### Finding the biaxial strain in the (0001) plane that gives HfS2 (CdI2 type) the wanted volume per atom

Problem: at which biaxial strain in the (0001) plane does the volume per atom of HfS2 (CdI2 type) reach 21.336 Å³, to within 0.060 Å³? We answer this with PBE+D3(BJ) calculations in VASP. Keep in mind that calculations are available only at -0.8, 0, +0.8 and +1.6 %, so the answer has to be one of these settings.

The first run, at 0 %, gives 21.511 Å³.

So far the result is too high. Recall that stretching a crystal usually gives it more volume. Following that, we try -0.8 % next and obtain 21.231 Å³.

There is no setting that works. The target of 21.336 Å³ falls between the results of the neighbouring settings -0.8 % and 0 %, and neither result is close enough. We take -0.8 %, the closer of the two, which gives 21.231 Å³. Connecting the two results with a straight line, the target is reached at about -0.50 %.